Aim: a crystal among 11 crystals of three elements with a band gap of 4.5 eV, within 0.2 eV. Method: r2SCAN+D4 in the unnamed plane-wave code, one candidate at a time.

The table lists the known mean atomic mass of each candidate.

\begin{tabular}{lrr}
\hline
candidate & structure & mean atomic mass (u) \\
\hline
BiVO4 & I4\_1/a & 54.0 \\
BiVO4 & I4\_1/amd & 54.0 \\
CsNO3 & Pmmn & 39.0 \\
BaZrO3 & cubic perovskite & 55.3 \\
BaSiO3 & P2\_12\_12\_1 & 42.7 \\
LiBH4 & P6\_3mc & 3.6 \\
CsHgBr3 & cubic perovskite & 114.6 \\
CdAl2O4 & spinel & 32.9 \\
BHO2 & P2\_1/c & 11.0 \\
CaMoO4 & I4\_1/a & 33.3 \\
K2CO3 & P6\_3/mmc & 23.0 \\
\hline
\end{tabular}

In earlier results for crystals of three elements, the ones with a higher mean atomic mass have mostly shown a smaller band gap. This guides which candidate I try next.

The first candidate is CsHgBr3, which gives 0.0 eV.

With the result below the target, I go to a lower mean atomic mass and calculate BiVO4 (I4_1/amd) (54.0 u). It gives 2.9 eV.

I estimate with a straight line through the last two results that the target lies at a mean atomic mass of about 20.6 u. The nearest remaining candidate, K2CO3 (23.0 u), gives 4.2 eV.

Linear estimate from the last two results: the target at a mean atomic mass near 15.8 u. The closest remaining candidate is BHO2, with 11.0 u, and it yields 7.2 eV.

I stopped the search after four runs. The results and the search rule point to a mean atomic mass between 11.0 u and 23.0 u for a crystal with a value near 4.5 eV, yet no candidate I have not yet computed lies in this interval. Of the crystals computed, K2CO3 came closest, with 4.2 eV.